Setting the pressure for a given volume per atom of Hg3PbTe3Se (P4/mmm)

The volume per atom of Hg3PbTe3Se (P4/mmm) is to be brought to 25.3 Å³, within 0.1 Å³, by choice of the pressure. Runs at several settings are calculated with PBEsol in Quantum ESPRESSO. Runs may be carried out at 0, 1.5, 3, 4.5 and 6 GPa, and at no other settings.

The first run is made at 0 GPa, and 27.6 Å³ is obtained. Because pressure lowers the volume per atom, a value that is too high indicates on which side the next setting should lie. The setting 1.5 GPa was taken and yielded 26.9 Å³. The linear estimate from the last two runs is about 4.9 GPa. At 4.5 GPa, the closest setting available, 25.7 Å³ is obtained. Linear estimation from the last two runs points to about 5.5 GPa, so 6 GPa is used as the nearest setting. This yields 25.3 Å³. 25.3 Å³ at 6 GPa is within the tolerance, so the target is met.